Among 14 crystals with the zinc-blende structure, the search is for one with a lattice parameter a of 7.6238 Å within 0.0800 Å, using PBEsol calculations in VASP, one candidate at a time.

Each candidate's mean atomic mass, known beforehand, appears in the table below.

| candidate | mean atomic mass (u) |
|---|---|
| RbBr | 82.69 |
| ScAs | 59.94 |
| ZnS | 48.72 |
| AlN | 20.49 |
| NiGe | 65.66 |
| HfN | 96.25 |
| AgS | 69.97 |
| TiC | 29.94 |
| NiN | 36.35 |
| ZrN | 52.62 |
| NaAs | 48.96 |
| MoP | 63.46 |
| TiN | 30.94 |
| GeC | 42.32 |

In earlier results for crystals with the zinc-blende structure, the lattice parameter a is mostly larger where the mean atomic mass is higher. This is used to choose the next candidate.

1. For MoP, the first candidate, the lattice parameter a comes out as 5.3610 Å.
2. This is too low, so a crystal with a higher mean atomic mass is next: RbBr, with 82.69 u. It gives 7.6453 Å.

This crystal is the one the search was looking for, found after two runs.